### Screening crystals of space group P3m1 that contain nitrogen by elastic constant C44

This search looked for an elastic constant C44 of 52.35 GPa, within 6.00 GPa, among 10 crystals of space group P3m1 that contain nitrogen. The elastic constant C44 was computed candidate by candidate with PET-MAD-S 1.6 in UPET. For reference, the candidates' formation energies from earlier calculations were as follows.

| candidate | formation energy (eV/atom) |
|---|---|
| Hf2VCN2 | -1.484 |
| Al2PN | -0.816 |
| In2BAs2N | -0.028 |
| Na4PBr2N | -1.019 |
| Zr2VCN2 | -1.446 |
| Ti2VCN2 | -1.495 |
| InB3N4 | -0.384 |
| Ga3AsPN | -0.263 |
| Ta2VCN2 | -1.048 |
| Al2Ga3InN6 | -0.852 |

Earlier data on crystals of space group P3m1 that contain nitrogen linked a higher formation energy with a lower elastic constant C44 in most cases. This relation, limited to crystals of space group P3m1 that contain nitrogen, directed the search.

1. Candidate 1, Hf2VCN2, gave an elastic constant C44 of 176.13 GPa.
2. The result lay above the target. The next candidate, InB3N4, had a higher formation energy (-0.384 eV/atom) and gave 120.83 GPa.
3. Since the value exceeded the target, In2BAs2N was chosen for its higher formation energy of -0.028 eV/atom. Its result was 24.45 GPa.
4. From the last two points, a straight line gave about -0.131 eV/atom for the formation energy at the target. Ga3AsPN, with -0.263 eV/atom, was nearest among those left and gave 46.18 GPa.

Search outcome: no match after four runs. Expected formation energy of the wanted crystal, from the data and the search rule: -0.384 eV/atom to -0.263 eV/atom. Untried candidates in that range: none. Closest result: Ga3AsPN, 46.18 GPa.